### Finding the strain along [100] under uniaxial stress that gives Si2N2O (Cmc2_1) a chosen minimum direct gap

At which strain along [100] under uniaxial stress does the minimum direct gap of Si2N2O (Cmc2_1) reach 6.302 eV within 0.010 eV? Determined by calculations with HSE06@PBE in GPAW. Prior structure relaxation: PBE. Calculations can be run at -1, 0, +1 and +2 % and at no other settings.

First run at 0 % gives 6.397 eV.

The result is too high, but a single run does not give the direction. At +1 %: 6.308 eV.

The search is complete after two runs, as this result lies within tolerance.